Our task is to find the strain along [010] under uniaxial stress at which CoSb2 (Pnnm) has a density of 8.61 g/cm³, within 0.01 g/cm³. We shall do this by running PBEsol calculations in VASP 6.6.1. We are limited to a fixed set of settings here, namely -1, 0, +1 and +2 %, so no other values can be chosen.

We begin at 0 %, which gives 8.55 g/cm³.

With the value currently too low, we can use the fact that stretching a crystal usually lowers its density. This points us to −1 %, which gives 8.61 g/cm³.

This lies within the tolerance, so the search is finished after two runs.